At what share of Pd replaced by Pt does the Debye temperature of ScPdSb (half-Heusler) reach 277.07 K within 0.30 K? Runs with MACE-MPA-0 in MACE 0.3.16 settle this. Calculations are available only at 0, 25, 50, 75 and 100 %, so the answer must be chosen from these settings.

The search begins at 25 % with a value of 273.47 K. With the value below the target and no slope available from one run, a second run is made at 0 %, giving 268.94 K. A linear estimate places the target at about 45 %. At 50 %, the nearest available setting, the result is 275.70 K. As the previous step helped but did not suffice, the setting is moved on to 75 %. The result is 276.91 K. The result is within the tolerance, which ends the search after four runs.